# Finding the right pressure for a chosen lattice parameter a in NaN3 (R-3m)

We look for the pressure that gives NaN3 (R-3m) a lattice parameter a of 3.51 Å, within 0.01 Å. Each run is an r2SCAN calculation in GPAW. Runs were possible at a fixed set of settings only. These were 0, 1.5, 3 and 6 GPa.

We start at 0 GPa. The result is 3.60 Å. The current value is too high. Here the physics helps, since pressure usually shortens the lattice parameters. The next setting is therefore 3 GPa. It gives 3.45 Å. Draw a straight line through the last two points. It reaches the target near 1.8 GPa. At 1.5 GPa, the nearest option, the result is 3.51 Å. This is close enough to the target of 3.51 Å. The search stops after three runs.